It is to be found which of 12 crystals of two elements reaches a band gap of 3.511 eV to within 0.200 eV. For this, HSE06 calculations in VASP 6.6.1 are run on one candidate at a time. Prior to these calculations, all structures were relaxed with PBEsol.

The following table gives the mean atomic mass, already known, for each candidate.

\begin{tabular}{lrr}
\hline
candidate & structure & mean atomic mass (u) \\
\hline
ScSb & rock salt & 83.36 \\
TiO2 & P6\_3/mmc & 26.62 \\
AlN & Pa-3 & 20.49 \\
MnTe & rock salt & 91.27 \\
Zn3Sb2 & Pn-3m & 87.93 \\
NaH & P6\_3/mmc & 12.00 \\
SiO2 & I-42d & 20.03 \\
GeS & R3m & 52.34 \\
LaSb & rock salt & 130.34 \\
SiC & wurtzite & 20.05 \\
SiGe & Ama2 & 50.36 \\
RuO2 & I4\_1/amd & 44.36 \\
\hline
\end{tabular}

The selection is guided by a trend seen in earlier results for crystals of two elements: where the mean atomic mass is higher, the band gap is mostly smaller. A first calculation was made for NaH, giving 4.294 eV. Since the result was too high, AlN was chosen next for its higher mean atomic mass of 20.49 u. A value of 3.490 eV was obtained. With this result, the crystal sought is identified, and the search is stopped.